**Selecting by formation energy among crystals of space group P6_322**

The task is to identify, from 8 crystals of space group P6_322, a crystal whose formation energy equals -0.20 eV/atom within 0.02 eV/atom. I proceed candidate by candidate, calculating the formation energy with r2SCAN in GPAW.

I begin with the volume per atom of the candidates, known from earlier calculations and given in the table below.

| candidate | volume per atom (Å³) |
|---|---|
| TaAl5 | 15.978 |
| TaCu5 | 12.785 |
| Al5W | 15.141 |
| Al5Mo | 15.158 |
| Cu5W | 12.440 |
| NbAl5 | 16.034 |
| NbCu5 | 12.813 |
| Cu5Mo | 12.418 |

In earlier results for crystals of space group P6_322, the volume per atom and the formation energy have mostly moved in opposite directions, a larger volume per atom going with a lower formation energy. I follow this trend in picking the next candidate.

I began with NbCu5, for which the formation energy comes out as 0.18 eV/atom. Since the value exceeds the target, the next candidate should have a larger volume per atom. I chose Al5W (15.141 Å³) and obtained -0.19 eV/atom. The search is over: this is the crystal that meets the target of -0.20 eV/atom.